### Screening crystals that contain gallium for a required formation energy

Using PBEsol in SIESTA 5.4.2, we calculate the formation energy of 14 crystals that contain gallium one by one until we find a value within 0.08 eV/atom of −0.47 eV/atom.

Previous calculations provide the volume per atom for every candidate:

<table>
<tr><th>candidate</th><th>structure</th><th>volume per atom (Å³)</th></tr>
<tr><td>VGaFe2</td><td>Heusler</td><td>11.37</td></tr>
<tr><td>Ga3InAs2N2</td><td>Fmm2</td><td>17.85</td></tr>
<tr><td>AlGaIn4Sb6</td><td>Cm</td><td>32.98</td></tr>
<tr><td>LuGaO3</td><td>R3m</td><td>12.72</td></tr>
<tr><td>GaAlP2</td><td>R3m</td><td>20.61</td></tr>
<tr><td>AlGa2InO6</td><td>P-3m1</td><td>10.88</td></tr>
<tr><td>GaMo2C</td><td>P6_3/mmc</td><td>13.10</td></tr>
<tr><td>GaInCdO4</td><td>R3m</td><td>12.99</td></tr>
<tr><td>Ga2SbAs2P</td><td>Cm</td><td>24.59</td></tr>
<tr><td>BaGaSn4</td><td>P3m1</td><td>28.40</td></tr>
<tr><td>Al2Ga2Bi3As</td><td>Fmm2</td><td>29.79</td></tr>
<tr><td>GaIn3As4</td><td>Pm</td><td>27.10</td></tr>
<tr><td>GaIn3N4</td><td>P-4m2</td><td>14.65</td></tr>
<tr><td>GaAg6Sb</td><td>Pmm2</td><td>17.60</td></tr>
</table>

Among crystals that contain gallium, a larger volume per atom has mostly gone with a higher formation energy in earlier results, and this guides which candidate to try next. We start with GaIn3As4. It gives −0.22 eV/atom. To bring the value down toward the target, we try a smaller volume per atom. Ga2SbAs2P, at 24.59 Å³, gives −0.03 eV/atom. The result for Ga2SbAs2P moved away from the target, against the rule of thumb, so volume per atom is not all that counts. The search continues. Since the value is too high, the next choice is GaAlP2, whose volume per atom of 20.61 Å³ is smaller. It yields −0.48 eV/atom. This crystal meets the target of −0.47 eV/atom within the tolerance, so it is the one we were looking for, found after three runs.